Which of 8 crystals that contain niobium has an effective electron mass of 1.6 mₑ, within 0.1 mₑ? We calculate the effective electron mass for one candidate at a time with PBE in Quantum ESPRESSO 7.5.

The table below summarizes what earlier calculations give for the band gap of each candidate.

```
candidate           band gap (eV)
Sc2TaNbO8 (C2)                3.3
Ba2LaNbSe6 (C2/m)             0.4
Cs3Ta2NbO9 (P-3m1)            1.7
SrCaZr2Nb4O16 (C2)            3.2
YNbO4 (Cmmm)                  2.3
NaLiNb2Se6 (R3)               0.5
YNbO4 (P2_1)                  2.9
TaNbAg2O6 (R3)                2.0
```

Earlier work on crystals that contain niobium suggests a helpful rule for them: where the band gap is larger, the effective electron mass is mostly larger as well. This guides the choice.

Our first calculation, for Cs3Ta2NbO9, yields 0.4 mₑ. That is too low, so we turn to a crystal with a larger band gap: Sc2TaNbO8, whose band gap is 3.3 eV. It gives 2.3 mₑ. A linear estimate through the two most recent results gives a band gap of about 2.7 eV. Of the candidates still available, YNbO4 (P2_1) lies nearest at 2.9 eV, and its result is 2.0 mₑ. A linear estimate from the last two results points to a band gap near 2.4 eV. The nearest remaining candidate is YNbO4 (Cmmm), at 2.3 eV, which yields 0.9 mₑ. Taken together, the results and the rule behind the search suggest that the wanted crystal has a band gap somewhere between 2.3 eV and 2.9 eV. Among the candidates not yet tried, there is none in that range, and so the search closes without a match. Of everything computed, YNbO4 (P2_1)'s 2.0 mₑ came nearest.